Our target is a density of 5.723 g/cm³ for Zn4TeSe3 (P-43m), with a tolerance of 0.030 g/cm³. The quantity to vary is the share of Se replaced by O. Calculations are done with PBE in VASP 6.6.1. The allowed settings are 0, 33.3, 66.7 and 100 %, and no others.

Start with a run at 33.3 %. This gives 5.396 g/cm³. That is too low. A single point does not show the trend. A run at 66.7 % gives 5.616 g/cm³.

That step was in the right direction, but too short. The next run is at 100 %. It yields 5.739 g/cm³. The result agrees with the target 5.723 g/cm³ within the tolerance. We stop after three runs. A finer estimate by interpolation puts exactly 5.723 g/cm³ at about 95.7 %.